This example searches among 9 crystals of space group I4_1/amd. The goal is a maximum zone-centre phonon frequency without LO shift of 421.37 cm⁻¹, within 10.00 cm⁻¹. Each run calculates one candidate with PBEsol in the unnamed code. Earlier calculations give the mean nearest-neighbour distance of each candidate. They are listed below.

| candidate | mean nearest-neighbour distance (Å) |
|---|---|
| BaCu2O2 | 1.974 |
| ZrO2 | 2.065 |
| CaAg2O2 | 2.105 |
| SrAg2O2 | 2.134 |
| ZnAu2O4 | 1.961 |
| ThGa2 | 2.689 |
| BSbO4 | 1.579 |
| LaSi2 | 2.604 |
| BaAg2O2 | 2.154 |

Earlier results for crystals of space group I4_1/amd show that those with a larger mean nearest-neighbour distance mostly have a lower maximum zone-centre phonon frequency without LO shift. We use this to choose the next candidate. Start with BaCu2O2. Its maximum zone-centre phonon frequency without LO shift is 610.09 cm⁻¹. Too high. We move to a larger mean nearest-neighbour distance and choose BaAg2O2 (2.154 Å). This gives 526.44 cm⁻¹. The value exceeds the target. Next is LaSi2, with a larger mean nearest-neighbour distance, namely 2.604 Å. The calculation gives 419.21 cm⁻¹. This crystal is the one we were looking for.